The aim is a volume per atom of 24.8 Å³ for MgSe (wurtzite), with a tolerance of 0.2 Å³. The required share of Se replaced by S is located by a series of PBEsol calculations in Quantum ESPRESSO. The settings considered here are restricted to 0, 33.3, 50, 83.3 and 100 %.

Starting at 100 %, the calculation gives 22.5 Å³. The first calculation used the setting at one end of the range and gave a value below the target. The search was accordingly restricted to the remaining side, where 83.3 % yielded 23.1 Å³.

A straight line through the last two runs reaches the target at about 36 %. The nearest available setting, 33.3 %, gives 24.9 Å³. This lies within the tolerance, and the search was concluded after three runs.